Target for this series: a net spin moment per atom of 0.145 μB for Ti2GaFe3 (P6_3/mmc), within 0.020 μB, by adjusting the share of Fe replaced by Co. Calculations are done with LDA in GPAW. Prior to these calculations, all structures had been relaxed using PBE. Calculations could be carried out only at the following settings: 0, 16.7, 66.7 and 83.3 %.

Starting at 66.7 %, the calculation yielded 0.317 μB.
The value exceeds the target, and one run alone does not indicate the direction. A second run at 0 % gave 0.537 μB.
That step increased the distance to the target. The search was therefore continued on the other side, at 83.3 %, giving 0.147 μB.
The target is thus met within the tolerance, and the search concludes.